The question for W4SeS7 (P3m1) is which biaxial strain in the (0001) plane puts its minimum direct gap at 1.058 eV, allowing 0.020 eV either way. We find out with LDA (VWN) calculations in FLEUR MaX-R8.1. All structures used here had first been relaxed with PBE+D3(BJ). Only the settings 0, +0.8, +1.6 and +2.4 % were available for the calculations.

The search begins at 0 %, with a result of 1.379 eV.

Because the starting setting was already at the edge of the range, a result that is too high leaves the search with only one direction to move in. Trying +0.8 % next gives 1.263 eV.

Drawing a straight line through the last two results, we expect the target at about +2.21 %. The nearest setting we can use is +2.4 %. It gives 1.054 eV.

That is close enough to the target of 1.058 eV, and the search stops after three runs.